**A search among crystals that contain titanium for a chosen electronic permittivity**

Among 8 crystals that contain titanium, a crystal with an electronic permittivity of 6.855, within 0.100, was sought. Candidates were calculated one after another with LDA in Quantum ESPRESSO 7.5. The crystal structures had been relaxed with PBEsol before these calculations were made.

Values of the minimum direct gap for all candidates came from earlier calculations and are shown below.

\begin{tabular}{lr}
\hline
candidate & minimum direct gap (eV) \\
\hline
TiO2 (P4\_2/nmc) & 2.417 \\
SrTiO3 (R3m) & 2.278 \\
SrTiO3 (cubic perovskite) & 2.175 \\
BaTiB2O6 (R-3) & 2.571 \\
PbTiO3 (P4mm) & 2.182 \\
HfTiO4 (I-4m2) & 2.487 \\
BaTiO3 (cubic perovskite) & 1.848 \\
TiO2 (rutile) & 1.812 \\
\hline
\end{tabular}

For crystals that contain titanium, a larger minimum direct gap had mostly coincided with a lower electronic permittivity in earlier results, so candidates were selected with this in mind.

Starting with TiO2 (rutile), the electronic permittivity was found to be 7.980. The result was too high. A candidate with a larger minimum direct gap was therefore chosen, SrTiO3 (cubic perovskite) at 2.175 eV, and it gave 6.287. To bring the value up, the search moved to a smaller minimum direct gap: BaTiO3, with 1.848 eV, gave 6.807. This was the crystal that had been sought, and the search ended there.